## Worked example: choosing from crystals of space group P3m1 by volume per atom

Among 10 crystals of space group P3m1, which one has a volume per atom equal to 19.3 Å³, to within 0.5 Å³? We answer this by calculating the volume per atom of candidates in turn, using PET-OMat-S+D3(BJ) in UPET.

Each candidate's mean atomic mass is available in advance, and the values are set out below.

<table>
<tr><th>candidate</th><th>mean atomic mass (u)</th></tr>
<tr><td>In2AsP</td><td>83.88</td></tr>
<tr><td>ZnBeSe2</td><td>58.08</td></tr>
<tr><td>Ga2Tl2Se3S</td><td>102.15</td></tr>
<tr><td>GaIn2Sb3</td><td>110.77</td></tr>
<tr><td>MgCdSeS</td><td>61.94</td></tr>
<tr><td>GaIn3Se3S</td><td>85.39</td></tr>
<tr><td>Ca2PI</td><td>59.51</td></tr>
<tr><td>Ga4In2Sb3As3</td><td>91.55</td></tr>
<tr><td>ZnPbTe2</td><td>131.94</td></tr>
<tr><td>MgZn5O6</td><td>37.27</td></tr>
</table>

Among crystals of space group P3m1, a higher mean atomic mass has mostly gone with a larger volume per atom in earlier results, and this guides which candidate to try.

For the first candidate, Ga4In2Sb3As3, we obtain a volume per atom of 27.7 Å³.

Too high, so a lower mean atomic mass is wanted. We take ZnBeSe2 (58.08 u), which yields 19.6 Å³.

With this result we have found the crystal sought, and the search ends.